Finding the strain along [001] under uniaxial stress at which NbCrN2 (Pmm2) reaches a target density

Which strain along [001] under uniaxial stress gives NbCrN2 (Pmm2) a density of 7.793 g/cm³? We accept results within 0.008 g/cm³. The calculations use GPAW with PBEsol. We can only run the calculation at -1.2, 0, +1.2 and +2.4 %. No other settings are available.

The first run, at 0 %, gives 7.743 g/cm³. From physics we know that stretching a crystal usually lowers its density. The current value is too low, so we move to -1.2 %. The result is 7.798 g/cm³. That is within the tolerance, so the search stops here.